The density of crystals that contain selenium: a screening

We search 9 crystals that contain selenium for one whose density equals 5.89 g/cm³ within 0.04 g/cm³. Each candidate in turn gets a calculation with SevenNet-l3i5 in SevenNet. The known mean atomic mass of all candidates appears in the following table.

```
candidate     structure  mean atomic mass (u)
Ba2Zr2Se5S         Amm2                    88
SnSe          rock salt                    99
Ge2SeS             R-3m                    64
Cd4Te2SeS          P3m1                   102
Sn6TeSe2S3       P4/mmm                    91
AlInSe3             R32                    76
MnSe        zinc blende                    67
In2CdSe4            I-4                    94
AlAuSe2           I-42d                    95
```

The choice follows a trend from earlier results for crystals that contain selenium: those with a higher mean atomic mass mostly have a higher density.

A first calculation for Sn6TeSe2S3 yields 5.58 g/cm³. Since the value is too low, we choose SnSe, with a higher mean atomic mass of 99 u. The calculation gives 5.90 g/cm³. This crystal is therefore the one the search looks for.